This search uses PBEsol in GPAW 26.7.0 to find the biaxial strain in the (010) plane at which TaAs2 (C2/m) reaches a maximum zone-centre phonon frequency without LO shift of 280.07 cm⁻¹ within 2.00 cm⁻¹. Runs were not possible at arbitrary settings. We could use -0.8, 0, +0.8 and +1.6 % and no others.

We begin at +0.8 % and obtain 271.25 cm⁻¹.

That is lower than we want. One run alone does not show which way the setting should change, so a second run follows at 0 %, giving 281.17 cm⁻¹. The value is within the tolerance, which completes the search after two runs.